Calculations with HSEsol in the unnamed plane-wave code were made one candidate at a time to find which of 9 crystals of two elements had a band gap of 7.691 eV, with a tolerance of 0.200 eV. The calculations started from structures that had already been relaxed with PBEsol. Already known for all candidates was the mean atomic mass, as shown in the following table.

| candidate | structure | mean atomic mass (u) |
|---|---|---|
| GeO2 | Pbcn | 34.9 |
| TiO2 | C2/m | 26.6 |
| IrO2 | rutile | 74.7 |
| InSb | Pa-3 | 118.3 |
| HfO2 | Pca2_1 | 70.2 |
| LaBi | rock salt | 173.9 |
| SiO2 | Pbcn | 20.0 |
| CdS | wurtzite | 72.2 |
| SnO2 | Pbcn | 50.2 |

In choosing among the candidates, use was made of earlier results for crystals of two elements: those with a higher mean atomic mass had mostly shown a smaller band gap. Starting with GeO2, the calculation gave 3.718 eV. Since the result was too low, the search moved to SiO2, a crystal with a lower mean atomic mass of 20.0 u. Its value was 7.678 eV. It was thus the crystal that had been looked for, with a result matching the target of 7.691 eV.